# Finding the strain along [11-20] under uniaxial stress that gives VSnSe4 (P-3m1) a chosen uniaxial stress

For VSnSe4 (P-3m1), we need the strain along [11-20] under uniaxial stress at which its uniaxial stress comes to -0.6 GPa within 0.1 GPa. We find it with PBE+D3(BJ) runs in the unnamed plane-wave code. Only the settings -1.5, -0.75, +0.75 and +1.5 % are available for runs.

Starting at +1.5 %, the calculation yields 1.0 GPa. The value so far is too high. Since more stretching needs more tensile stress, the next run uses -0.75 %, which gives -0.6 GPa. This lies within the tolerance of the target, so the search ends after two runs.